Using VASP with PBE0, we calculate the minimum direct gap of 11 crystals of space group Pmmm one by one until one comes to 3.672 eV, within 0.100 eV. Structures used here come from earlier relaxations with PBEsol. For every candidate, the mean atomic mass is known beforehand and given below.

```
candidate     mean atomic mass (u)
BaZrHfPbO6                   71.02
Sc2AlGaN4                    30.33
Ca6As2Br3Cl3                 52.60
HfSiO4                       45.10
SiGeO4                       27.45
BaSrZrHfO6                   59.07
TiSiO4                       23.32
BaMgZrHfO6                   52.73
SiGeSn2O8                    38.84
BaCaZrHfO6                   54.31
ZrSiO4                       30.55
```

The choice is guided by earlier results for crystals of space group Pmmm: where the mean atomic mass is higher, the minimum direct gap is mostly larger as well. The first candidate is ZrSiO4, and its minimum direct gap comes out as 3.949 eV. To bring the value down, the next candidate has a lower mean atomic mass. This is SiGeO4 at 27.45 u, giving 5.741 eV. SiGeO4 did not follow the expected trend: its result lies further from the target. Other factors besides the mean atomic mass matter, and the search continues. Since the value is above the target, we turn to TiSiO4, with a lower mean atomic mass of 23.32 u. It returns 3.614 eV. The result is close enough to 3.672 eV, and this crystal completes the search.